Search among films that contain germanium for a given work function

The question is which of 9 films that contain germanium reaches a work function of 4.778 eV, within 0.040 eV. Each candidate is calculated in turn, with PBEsol in GPAW 26.7.0. Known values of mean nearest-neighbour distance from earlier calculations are given in the table for each candidate.

```
candidate      crystal structure    film  mean nearest-neighbour distance (Å)
ZrHfSiGe(100)             Pmn2_1   7.6 Å                                 2.58
TiGeSb(100)               P4/nmm   7.4 Å                                 2.68
GeO2(001)               I4_1/amd   6.8 Å                                 1.90
TiGe2(010)                  Fddd   4.3 Å                                 2.60
HfGe2(010)                  Cmcm  22.1 Å                                 2.69
CoAuSiGe(100)             Pmn2_1   7.1 Å                                 2.30
NiPtSiGe(010)             P2_1/m   7.0 Å                                 2.30
Hf3Ge2(100)               P4/mbm   3.6 Å                                 2.74
Si2GeC(100)               Pmn2_1   5.0 Å                                 2.00
```

The choice uses a trend seen before in films that contain germanium. Crystals of this kind with a larger mean nearest-neighbour distance mostly have a smaller work function.

The first candidate, TiGeSb(100), gives 4.237 eV. The result is too low. Next is a crystal with a smaller mean nearest-neighbour distance: ZrHfSiGe(100), with 2.58 Å. It gives 3.617 eV. The result of ZrHfSiGe(100) contradicts the rule of thumb. It lies further from the target. The mean nearest-neighbour distance is not the only factor. The search goes on. To bring the result up, we pick a crystal with a smaller mean nearest-neighbour distance, namely CoAuSiGe(100) at 2.30 Å. The calculation gives 4.761 eV. It meets the target of 4.778 eV within the tolerance. The search stops after three runs.